# Ionisation energy of BaS (rock salt) and the thickness of a film with (110) faces required for a given value

Which thickness of a film with (110) faces gives BaS (rock salt) an ionisation energy of 3.300 eV, to a tolerance of 0.020 eV? Runs with PBE in CP2K settle the question. The available runs are limited to the settings 6.7, 11.2, 15.7 and 20.2 Å.

The first calculation, at 15.7 Å, yields 3.670 eV. Since the result is too high and its trend with the setting is not yet known, a further run follows at 6.7 Å, with 3.294 eV. This falls within the tolerance of the target, so the search ends.